The search is for one of 14 crystals that contain arsenic with a density of 5.552 g/cm³, give or take 0.060 g/cm³. Each candidate is calculated in turn with PET-MAD-S 1.6 in UPET.

The table below gives the mean atomic mass, which is known for all candidates:

```
candidate	mean atomic mass (u)
MgSnAsP (R3m)	62
AlBSbAs (P3m1)	59
Zn2Si2SbAsP2 (P1)	56
AlIn5As5P (Pm)	84
Al3Ga3Sb5As (P3m1)	81
Ga7As6P (R3m)	69
Al6GaSb2As5 (R3m)	61
InBAsP (P-4m2)	58
In5Sb2As3 (C2)	104
GaB3As4 (P-43m)	50
AlGa3In2As6 (Cm)	76
Ga2In4Sb3As3 (P3m1)	99
Al2In3As2P3 (Cm)	64
Al2In2As3P (Cm)	67
```

The choice is guided by a pattern seen earlier in crystals that contain arsenic. Those whose mean atomic mass is higher mostly have a higher density.

Our first calculation, for AlBSbAs, gives 4.682 g/cm³. That is too low, so the next pick has a higher mean atomic mass: AlIn5As5P, at 84 u. It gives 5.169 g/cm³. On a straight line through the last two results, the target falls at a mean atomic mass of about 104 u. So we try In5Sb2As3, the closest one left at 104 u, and get 5.610 g/cm³. That matches the target of 5.552 g/cm³, so this crystal is the one the search was after.